Which biaxial strain in the (0001) plane brings the band gap of Zn3Cd5Se7S (R3m) to 0.62 eV, within 0.01 eV, can be answered with vdW-DF-cx calculations in SIESTA, and that is what was done here. Before these calculations, all structures had been relaxed with PBEsol. The choice is restricted to -3.6, -2.4, -1.2 and 0 %, since those are the only settings at which runs can be made.

At -1.2 %, the first result is 0.71 eV. The value is above the target. With only one run there is no way to know which direction helps, so a second calculation at -3.6 % follows and yields 0.51 eV. Drawing a straight line through the two most recent points puts the target near -2.3 %, so the next run is at -2.4 %, the closest setting available, and it yields 0.62 eV. That falls within the tolerance, so no further runs are needed.